The task is to find, among 9 crystals that contain hydrogen, a crystal whose density is 6.268 g/cm³, allowing a deviation of 0.100 g/cm³. We calculate the candidates one after another with PBE in the unnamed plane-wave code.

For every candidate the mean atomic mass is already known, as listed in the following table.

| candidate | mean atomic mass (u) |
|---|---|
| Mn2As2H (P-3m1) | 52 |
| Na2H (P4/mmm) | 16 |
| Ti3H2 (P6_3/mcm) | 29 |
| MgZrH4 (I4/mmm) | 20 |
| Rb2ZrH4 (P4mm) | 38 |
| Sn5H (P6/mmm) | 99 |
| Zn3BH9 (P-3m1) | 17 |
| Sc3H2 (Cmmm) | 27 |
| BeH (zinc blende) | 5 |

To choose among the candidates, we can draw on earlier results for crystals that contain hydrogen. In these, crystals with a higher mean atomic mass mostly have a higher density.

A first calculation is made for Ti3H2. The result is 4.408 g/cm³. The result lies below the target. We therefore turn to Mn2As2H, which has a higher mean atomic mass of 52 u, and obtain 6.231 g/cm³. This crystal meets the target within the tolerance, which concludes the search.